A crystal with a band gap of 4.250 eV, within a tolerance of 0.100 eV, is sought among 10 crystals of space group Fmm2 that contain oxygen. Calculations are performed one crystal at a time, with r2SCAN in VASP 6.6.1.

Values of mean nearest-neighbour distance from earlier calculations are given for all candidates in the following table.

<table>
<tr><th>candidate</th><th>mean nearest-neighbour distance (Å)</th></tr>
<tr><td>Ba3Ti2O7</td><td>2.139</td></tr>
<tr><td>Si3CO8</td><td>1.502</td></tr>
<tr><td>Si3GeO8</td><td>1.613</td></tr>
<tr><td>HfSi3O8</td><td>1.635</td></tr>
<tr><td>HfSi2SnO8</td><td>1.710</td></tr>
<tr><td>La3GeN3O2</td><td>2.143</td></tr>
<tr><td>ZrSi3O8</td><td>1.638</td></tr>
<tr><td>Lu3GeN3O2</td><td>2.023</td></tr>
<tr><td>Y3GeN3O2</td><td>2.053</td></tr>
<tr><td>TiSi3O8</td><td>1.625</td></tr>
</table>

For crystals of space group Fmm2 that contain oxygen, earlier results indicate that the band gap is mostly smaller where the mean nearest-neighbour distance is larger. The candidates are chosen on this basis. La3GeN3O2 was calculated first and yielded 2.302 eV. Being below the target, the result points to a smaller mean nearest-neighbour distance. For HfSi2SnO8 (mean nearest-neighbour distance 1.710 Å), the calculation gave 4.124 eV. A linear estimate from the last two points places the target near a mean nearest-neighbour distance of 1.680 Å. The closest remaining candidate is ZrSi3O8, at 1.638 Å, which yielded 5.409 eV. The search was ended without a match. On the basis of the results so far and the rule that guided the search, the wanted crystal is expected to have a mean nearest-neighbour distance between 1.638 Å and 1.710 Å, but none of the untried candidates falls in that range. The closest result was obtained for HfSi2SnO8, at 4.124 eV.